# How we picked a crystal by its volume per atom from crystals that contain molybdenum

The search ran over 11 crystals that contain molybdenum, looking for a volume per atom of 13.70 Å³ within 0.30 Å³. Candidates were calculated one after another with PBEsol in the unnamed code. The table below gave the mean atomic mass of each candidate, known before the search started.

| candidate | structure | mean atomic mass (u) |
|---|---|---|
| NbMo3N4 | Cmmm | 54.60 |
| TaMo2N3 | P-6m2 | 69.15 |
| TiMo2SnS8 | C2/m | 51.25 |
| Ta4WMo5 | P4/mmm | 138.74 |
| MoSi2 | P6/mmm | 50.71 |
| MoSiC2 | R3m | 37.01 |
| Ti3MoN4 | Pmmm | 36.95 |
| Mo2SiGe | Cmmm | 73.15 |
| Mo6SbS8 | R-3 | 63.60 |
| TiMoGe | I4/mmm | 72.15 |
| Ti3MoCN3 | Amm2 | 36.70 |

Earlier work on crystals that contain molybdenum had shown that a higher mean atomic mass mostly meant a larger volume per atom, so we chose accordingly. We started with Ti3MoN4, which gave 9.42 Å³. The value was too low. Next came TiMoGe, a crystal with a higher mean atomic mass (72.15 u), and it gave 15.70 Å³. We drew a straight line through the last two points, which hit the target at a mean atomic mass of about 60.94 u. The closest remaining candidate was Mo6SbS8 (63.60 u), and it came out at 17.71 Å³. Mo6SbS8 broke the rule of thumb and moved away from the target, so more than mean atomic mass was at play. The search went on. With the result above the target, we chose MoSi2, which had a lower mean atomic mass at 50.71 u, and got 13.64 Å³. So this crystal was the one, and the search ended.